### Searching crystals that contain nitrogen for a wanted elastic constant C33

Let's search 8 crystals that contain nitrogen for one whose elastic constant C33 comes to 428.45 GPa, within 9.00 GPa, calculating one candidate at a time with PET-MAD-S 1.6 in UPET 0.3.1.

Here is the volume per atom for every candidate, taken from earlier calculations:

| candidate | structure | volume per atom (Å³) |
|---|---|---|
| Sc2GaN3 | P-3m1 | 10.63 |
| Ga3InSb2N2 | R3m | 20.48 |
| InB4N5 | R3m | 7.46 |
| AlGa4N5 | I-4 | 11.18 |
| ZrSiN2 | P4/mmm | 11.26 |
| ZrBN2Cl | I-4m2 | 13.84 |
| TiVCN | P4/mmm | 9.32 |
| W2MoN3 | P-62c | 10.09 |

Because earlier results for crystals that contain nitrogen show a larger volume per atom mostly paired with a lower elastic constant C33, the volume per atom guides which candidate to try.

Our first calculation is for W2MoN3, which comes to 609.84 GPa.

The value is too high. A crystal with a larger volume per atom is taken next, ZrBN2Cl (13.84 Å³), and gives 319.13 GPa.

If the change between the last two results were linear, the target would sit at a volume per atom of about 12.43 Å³. Among those left, ZrSiN2 is closest at 11.26 Å³. It gives 381.98 GPa.

Below the target. Next is Sc2GaN3, whose volume per atom is smaller at 10.63 Å³, giving 430.52 GPa.

So the search is over, since this crystal is the one being looked for.